This entry documents a search among 9 crystals that contain oxygen for an elastic constant C11 of 181.6 GPa (tolerance 8.0 GPa), evaluating candidates individually with MACE-MPA-0 in MACE.

For reference, the volumes per atom of the candidates, taken from earlier calculations, are as follows.

| candidate | volume per atom (Å³) |
|---|---|
| La3InO (Pm-3m) | 25.972 |
| Tl2CdSe2O6 (R-3m) | 17.916 |
| Zn2HgO3 (P3m1) | 14.177 |
| NaLaNb2O6 (P4/mmm) | 13.255 |
| KBaZrNbO6 (F-43m) | 14.432 |
| CdGeO3 (R-3c) | 10.763 |
| LuAuO2 (P6_3/mmc) | 15.774 |
| Sc2O3 (P-3m1) | 11.256 |
| KYNb2O6 (P4/mmm) | 13.242 |

For crystals that contain oxygen, earlier results indicate that volume per atom and elastic constant C11 mostly move in opposite directions. Candidates with a larger volume per atom are therefore expected to have a lower elastic constant C11. For Sc2O3, the first crystal calculated, the elastic constant C11 is 298.6 GPa. To bring the result down, a crystal with a larger volume per atom is chosen, namely LuAuO2 at 15.774 Å³, and it yields 199.6 GPa. On a straight line through the last two points, the target corresponds to a volume per atom of approximately 16.595 Å³. The nearest remaining crystal, Tl2CdSe2O6 (17.916 Å³), gives 83.5 GPa. The search ended without a match. Taken together, the results so far and the search rule place the wanted crystal at a volume per atom between 15.774 Å³ and 17.916 Å³, but none of the untried candidates falls in that range. The closest result was that of LuAuO2, at 199.6 GPa.